### Finding the thickness of a hydrogen-capped film with (10-11) faces at which Si (P6_3/mmc) has the band gap we want

Which thickness of a hydrogen-capped film with (10-11) faces brings the band gap of Si (P6_3/mmc) to 0.9 eV? We accept anything within 0.1 eV. To find out, we run LDA in GPAW. All structures had already been relaxed with HSE06. The values here were calculated on those structures. There are runs at 4.4, 7.3, 10.3 and 13.2 Å. Those are the only settings we can use.

Start with 4.4 Å. The value comes out at 1.6 eV.

With the extreme setting yielding an excessive value in the first run, the remaining candidates all lie on a single side. The subsequent calculation at 10.3 Å returns 0.7 eV.

We have bracketed it. The target falls between 4.4 Å and 10.3 Å. The next run is at 7.3 Å, giving 1.0 eV.

That result falls inside the tolerance. The search ends here, with three runs in total.